GaCd2CuS4 (I-42m): which biaxial strain in the (100) plane gives a mean nearest-neighbour distance of 2.385 Å, to within 0.001 Å? Calculations with PBE in CP2K 2026.2 should answer this. The available settings are -3.6, -2.4, -1.2 and 0 %. No runs are possible between or beyond them.

Starting at 0 % gives 2.398 Å. As the value is too high and stretching a crystal usually moves its atoms apart, the search moves to -1.2 %. This gives 2.391 Å. A straight line through the last two runs reaches the target at about -2.2 %. Nearest available setting is -2.4 %, which gives 2.385 Å. Inside the tolerance, so search finished. Total: three runs.